## Which share of W replaced by Ta gives W (bcc) the wanted density

This search finds the share of W replaced by Ta that gives W (bcc) a density of 19.4 g/cm³, within 0.1 g/cm³. Each run is an LDA calculation in ABINIT. No setting other than 0, 25, 50, 75 and 100 % can be run.

The first run, at 0 %, gives 19.9 g/cm³. The opening run, at an extreme setting, gave too high a value. That leaves settings on a single side. Next is 50 %, with a result of 18.8 g/cm³. A straight line through the last two runs reaches the target at about 23 %. The nearest available setting, 25 %, gives 19.4 g/cm³. This is within the tolerance, so the search ends.

For reference, the full set of runs follows in chronological order.

```
share replaced (%)  density (g/cm³)
0                              19.9
50                             18.8
25                             19.4
```